This search concerns InS (single layer). We want its minimum direct gap to come to 1.15 eV, within 0.05 eV, by choosing the biaxial strain in its plane. Each setting is calculated with PBEsol+D3 in SIESTA. The calculations can be done only at 0, +1.5, +3 and +6 %.

At 0 %, the first run gives 2.14 eV. The first run used the setting at one end of the range, and its result was too high. Only settings on one side of it are left. The next run uses +1.5 %. It gives 1.86 eV. The last two runs give a linear estimate of about +5.3 %. The nearest available setting is +6 %. There we get 1.12 eV. The result agrees with 1.15 eV within the tolerance. The search ends after three runs.

The next table collects the runs described so far. They are listed in the order they were made.

| strain (%) | minimum direct gap (eV) |
|---|---|
| 0 | 2.14 |
| 1.5 | 1.86 |
| 6 | 1.12 |